### A search for a target volume per atom of MnCuSb (I-4m2) by adjusting the biaxial strain in the (100) plane

Calculations with PBE in the unnamed plane-wave code are used to find the biaxial strain in the (100) plane at which MnCuSb (I-4m2) has a volume per atom of 18.587 Å³, to within 0.030 Å³. At settings other than -1, 0, +1 and +2 %, no runs could be done.

A first run at 0 % results in 18.821 Å³. Up to this point the value was too high. It is known that stretching a crystal usually gives it more volume, so the search moved to -1 % and obtained 18.598 Å³. This meets the target within the tolerance, which ended the search.